Finding the pressure that gives PbTe (rock salt) the wanted mean nearest-neighbour distance

Using PBEsol in VASP, we look for the pressure at which PbTe (rock salt) has a mean nearest-neighbour distance of 3.1881 Å, give or take 0.0020 Å. Calculations are only available at the following settings: 0, 0.5, 1, 1.5 and 2 GPa.

To begin with, we calculate at 0.5 GPa and get 3.2102 Å.

The value so far is too high. Since pressure usually brings the atoms closer together, the next setting to try is 1.5 GPa, which gave 3.1888 Å. With that, the result is within the tolerance and the search is done.